**Finding the pressure at which ScAlO3 (R32) reaches a set minimum direct gap**

For ScAlO3 (R32) I look for the pressure that brings the minimum direct gap to 4.492 eV, give or take 0.004 eV, using PBEsol in VASP 6.6.1. My calculations are restricted to 0, 2, 4 and 8 GPa, so the answer has to come from those runs.

Starting point: 0 GPa, giving 4.473 eV.

Result of the first run too low, and that run used the extreme setting at its end of the range. So I can only move one way. 2 GPa gives 4.495 eV.

The result matches the target of 4.492 eV closely enough, so I end the search.

By interpolation between runs, I put the exact crossing of 4.492 eV at about 1.73 GPa.